# Biaxial strain in the (001) plane as a means of setting the mean nearest-neighbour distance of Ba4Sn5PbO15 (P4/mmm)

Using UPET at the PET-OMAD-S level, we search for the biaxial strain in the (001) plane at which the mean nearest-neighbour distance of Ba4Sn5PbO15 (P4/mmm) equals 2.212 Å within 0.002 Å. The available runs are restricted to settings of -2, -1, 0, +1 and +2 %.

We begin at 0 %, which gives 2.225 Å.
The current value is too high. As stretching a crystal usually moves its atoms apart, the appropriate next setting is -2 %, for which the calculation returned 2.197 Å.
From a linear estimate through the last two points, the target is expected near -0.9 %. We therefore run at -1 %, the closest available setting, and obtain 2.213 Å.
The result agrees with the target of 2.212 Å within the tolerance, which concludes the search.